Which of 8 sheets that contain bismuth has an ionisation energy of 4.5 eV, within 0.1 eV? We calculate the ionisation energy one candidate at a time with MS2 in GPAW. Geometries were relaxed with PBE before the runs reported here.

For each candidate, the band gap from earlier calculations is as follows.

<table>
<tr><th>candidate</th><th>band gap (eV)</th></tr>
<tr><td>YBiI6</td><td>3.2</td></tr>
<tr><td>MnBiSbTe4</td><td>0.6</td></tr>
<tr><td>GeBiSbSe4</td><td>0.9</td></tr>
<tr><td>LuBiI6</td><td>3.2</td></tr>
<tr><td>BiSb5Te9</td><td>0.7</td></tr>
<tr><td>Bi2Se3</td><td>1.0</td></tr>
<tr><td>GeBiSbS4</td><td>1.1</td></tr>
<tr><td>NiBiSbTe4</td><td>0.4</td></tr>
</table>

The choice is guided by earlier results for sheets that contain bismuth: where the band gap is larger, the ionisation energy is mostly higher as well.

First up is YBiI6: 6.8 eV. Too high. Moving to a smaller band gap, we try NiBiSbTe4 (0.4 eV) and get 4.5 eV. Here the search ends, since this is the crystal that was looked for.